Mean nearest-neighbour distance of crystals that contain germanium: search for a target value

The task is to find which of 9 crystals that contain germanium has a mean nearest-neighbour distance of 2.5635 Å, within 0.0300 Å. The mean nearest-neighbour distance is calculated for one candidate at a time with r2SCAN+rVV10 in the unnamed plane-wave code. Known values of the mean atomic mass for all candidates are given in the following table.

| candidate | structure | mean atomic mass (u) |
|---|---|---|
| GeSnS3 | P2_1/c | 58 |
| Si3Ge2Sn3C4 | P3m1 | 53 |
| GeSe | Pnma | 76 |
| CoGe2 | fluorite | 68 |
| ZnGe4PbN2 | P-6m2 | 74 |
| Si7Ge2C5 | R3m | 29 |
| SiGe2Pb3 | P3m1 | 132 |
| SiGe2Sn3 | P3m1 | 88 |
| SiGe2C3 | P3m1 | 35 |

Earlier results show that mean nearest-neighbour distances of crystals that contain germanium mostly rise with their mean atomic masses. The choice of candidates follows this. The search starts with SiGe2Pb3, which gives 2.7045 Å. Too high. Moving to a lower mean atomic mass, the next run is SiGe2Sn3 (mean atomic mass 88 u), with a result of 2.6185 Å. From a straight line through the two most recent results, the target lies at a mean atomic mass of about 60 u. The next run is therefore GeSnS3 (mean atomic mass 58 u), giving 2.2967 Å. A straight line through the last two results puts the target at a mean atomic mass of about 83 u. Of the remaining candidates, GeSe comes nearest (76 u), and it gives 2.5553 Å. This meets the target of 2.5635 Å, so the search ends with this crystal after four runs.